### Biaxial strain in the (001) plane as a control on the density of AlFe (CsCl type)

Using PBE in GPAW, we searched for the biaxial strain in the (001) plane giving a density of 5.79 g/cm³ for AlFe (CsCl type), to within 0.01 g/cm³. Runs were possible only at -2, -1, 0, +1 and +2 %.

A first run at 0 % gave 5.74 g/cm³. -1 % came next and gave 5.79 g/cm³. It was chosen because the value had been too low and stretching a crystal usually lowers its density. That result lay close enough to the target of 5.79 g/cm³, so no further runs were made.